Among 10 crystals that contain oxygen, I'm looking for one whose volume per atom comes to 14.27 Å³, within 0.20 Å³. Method: vdW-DF-cx in SIESTA, one candidate per run. Here is the known mean atomic mass for every candidate:

\begin{tabular}{lrr}
\hline
candidate & structure & mean atomic mass (u) \\
\hline
ScGa2InO6 & R3 & 40 \\
ZnAl4CdO8 & F-43m & 30 \\
MgCdGeSnO6 & R3 & 42 \\
KLaIrO4 & I4mm & 62 \\
ZrHfO4 & Pc & 56 \\
BaCaHf2O6 & Amm2 & 63 \\
ZnGeO3 & Amm2 & 37 \\
LiNbO2 & P6\_3/mmc & 33 \\
TiSiO4 & P2\_1/c & 23 \\
Mg2Zn3O5 & I-4m2 & 32 \\
\hline
\end{tabular}

Among crystals that contain oxygen, a higher mean atomic mass has mostly gone with a larger volume per atom in earlier results, so the search uses that as a guide.

The first run is for ScGa2InO6: 11.16 Å³. Too low. Going to a higher mean atomic mass, I picked BaCaHf2O6 (63 u), which gives 14.09 Å³. So this crystal is the one, and no further candidates need checking.